### Finding the pressure that gives YInMoSnS8 (I-4m2) its wanted density

This search targets a density of 3.877 g/cm³, within 0.010 g/cm³, for YInMoSnS8 (I-4m2). The variable is the pressure, and PBEsol calculations in GPAW 26.7.0 supply each value. We restrict the runs to 0, 1.5, 3 and 4.5 GPa, and no intermediate settings are computed.

At 0 GPa, the first calculation yields 3.784 g/cm³. The current result is too low, and pressure raises the density. The next run therefore uses 3 GPa and yields 3.957 g/cm³.

The two most recent runs define a straight line that meets the target at about 1.6 GPa. The run at 1.5 GPa, the nearest available setting, gives 3.874 g/cm³. The search ends at 1.5 GPa, where 3.874 g/cm³ meets the target after three runs.